### Tuning the volume per atom of PbF2 (fluorite) by share of Pb replaced by Sn

At what share of Pb replaced by Sn does the volume per atom of PbF2 (fluorite) reach 16.61 Å³, within 0.05 Å³? Calculations with PET-MAD-S 1.6 in UPET were used to find out. Calculations are available only at the following settings: 0, 25, 50, 75 and 100 %.

The first run, at 100 %, gives 16.33 Å³.

The first run sat at one end of the available settings and its value came out too low. That leaves only the settings on one side, so the next run uses 50 %, which gives 16.85 Å³.

A straight line through the last two runs reaches the target at about 73 %. The nearest available setting is 75 %, which gives 16.60 Å³.

This is within the tolerance of the target, so the search stops here after three runs.